For LaYAl2S6 (R32), which biaxial strain in the (0001) plane gives a mean nearest-neighbour distance of 2.432 Å? A result within 0.003 Å counts. We find out with PBEsol in VASP 6.6.1. Only a fixed set of settings can be run: -2.4, -1.2, 0, +1.2 and +2.4 %.

Our first setting is 0 %. It gives 2.449 Å.
The last value was too high. Since stretching a crystal usually moves its atoms apart, the right move is toward -2.4 %. The result there is 2.417 Å.
A straight line through the last two runs reaches the target at about -1.3 %. The nearest available setting is -1.2 %. It gives 2.433 Å.
Good, that is within the tolerance. No more runs are needed.